### Finding the biaxial strain in the (001) plane at which SrLaCuO4 (Cmmm) reaches a target volume per atom

The volume per atom of SrLaCuO4 (Cmmm) should come to 12.676 Å³, within 0.020 Å³. Calculations in SIESTA 5.4.2 with PBEsol show at which biaxial strain in the (001) plane this happens. Runs are possible only at -2.4, -1.6, -0.8 and 0 %.

The first try uses 0 % and yields 12.948 Å³. Because stretching a crystal usually gives it more volume, a value that is too high calls for a step toward -0.8 %. That run yields 12.830 Å³. The last two runs, joined by a straight line, point to about -1.84 %. The next run, at -1.6 %, the nearest available setting, gives 12.721 Å³. The step moves toward the target but stops short, so we go further, to -2.4 %, and obtain 12.609 Å³. The search ends without a match. The target of 12.676 Å³ lies between the results for -2.4 % and -1.6 %, two neighbouring settings, yet both miss by more than the tolerance. -1.6 % comes closest and gives 12.721 Å³. Linear interpolation puts the target at about -1.92 %.